ZrGe2 (Cmcm): finding the share of Ge replaced by Si that gives a chosen density

The target is a density of 5.518 g/cm³ for ZrGe2 (Cmcm), to within 0.060 g/cm³. Runs with PW91 in SIESTA at different values of the share of Ge replaced by Si are used to locate it. The available settings for this search are 0, 25, 62.5, 75 and 100 %, so the answer has to be taken from these alone.

The initial setting is 25 %, and it gives 6.479 g/cm³. Because the value lies above the target and the direction is not yet known, we add a run at 0 %. It yields 6.980 g/cm³. A straight line through the last two runs reaches the target at about 73 %. The nearest available setting is 75 %, which gives 5.389 g/cm³. The target is enclosed by the runs at 25 % and 75 %. A run at 62.5 %, between these two, yields 5.673 g/cm³. No available setting meets the tolerance. The neighbouring settings 62.5 % and 75 % give results on either side of the target of 5.518 g/cm³, but neither is close enough. The closer of the two is 75 %, at 5.389 g/cm³. A straight line between the two results reaches the target at about 69 %.